From a set of 9 crystals that contain zirconium, a crystal with a minimum direct gap of 0.8 eV, allowing a deviation of 0.1 eV, is to be found. Each candidate is calculated individually in CP2K at the PBE level. The geometries are those obtained from an earlier relaxation with PBE+D3(BJ).

The candidates are listed below together with their mean atomic mass, which is known beforehand.

| candidate | structure | mean atomic mass (u) |
|---|---|---|
| ZrSeS | P2/m | 67 |
| ZrO2 | CdI2 type | 41 |
| Zr2SeS3 | P3m1 | 60 |
| ZrS2 | CdI2 type | 52 |
| ZrPbI2O2 | P4mm | 97 |
| ZrHfSe4 | P-3m1 | 98 |
| ZrTe2O8 | P-3m1 | 43 |
| Sr2ZrGeO6 | Pmm2 | 44 |
| BaZrI2O2 | P4mm | 86 |

Earlier results for crystals that contain zirconium show that those with a higher mean atomic mass mostly have a smaller minimum direct gap. This is used to guide the choice of candidates. A first calculation is made for ZrS2, yielding 1.4 eV. The last result exceeds the target. A candidate with a higher mean atomic mass is therefore calculated: ZrSeS (67 u), which yields 0.5 eV. From the last two results, a linear estimate points to a mean atomic mass of roughly 62 u. Among those left, Zr2SeS3 is closest with 60 u. It returns 1.0 eV. The search was concluded without a match after three runs. Based on the results obtained and the rule used to guide the search, the sought crystal is expected to have a mean atomic mass between 60 u and 67 u, but none of the untried candidates falls within this range. The closest result was obtained for Zr2SeS3, with 1.0 eV.